The question here is at which biaxial strain in the (0001) plane the minimum direct gap of GaCuO2 (P6_3/mmc) reaches 1.52 eV, within 0.01 eV. We answer it with AM05 calculations in Quantum ESPRESSO. The crystal structures had been relaxed beforehand with PBEsol. The available settings are limited to 0, +1, +2 and +3 %.

Our first try is at 0 %, which gives 1.69 eV. The value from the first run, made at one end of the range of settings, is too high. The remaining candidates all lie on one side of it. Taking +1 % next, we get 1.64 eV.

The last two runs, joined by a straight line, put the target at roughly +3.4 %. At +3 %, the closest setting to that, the result is 1.52 eV. That does it: +3 % gives 1.52 eV, close enough to the target of 1.52 eV. In all, we made three runs.